For CuS (P4_2/mmc), we seek the pressure at which the Fermi velocity comes to 6.432 ×10⁵ m/s within 0.030 ×10⁵ m/s, using r2SCAN calculations in VASP 6.6.1. All structures were first relaxed with PBE and then used for these calculations. Calculations are available only at 0, 5, 10 and 20 GPa, so the answer must be chosen from these settings.

Starting at 0 GPa gives 6.212 ×10⁵ m/s. The opening run, at the outermost setting, returned a value that is too low. The remaining candidates all lie on one side of it, so 10 GPa follows, with a result of 6.634 ×10⁵ m/s. A linear estimate places the target at about 5.2 GPa. At 5 GPa, the nearest available setting, the result is 6.446 ×10⁵ m/s. The target of 6.432 ×10⁵ m/s is thereby reached within the tolerance, after three runs in total.

The following table summarizes every run in the sequence in which it was carried out.

```
pressure (GPa)  mean Fermi velocity (×10⁵ m/s)
0                                        6.212
10                                       6.634
5                                        6.446
```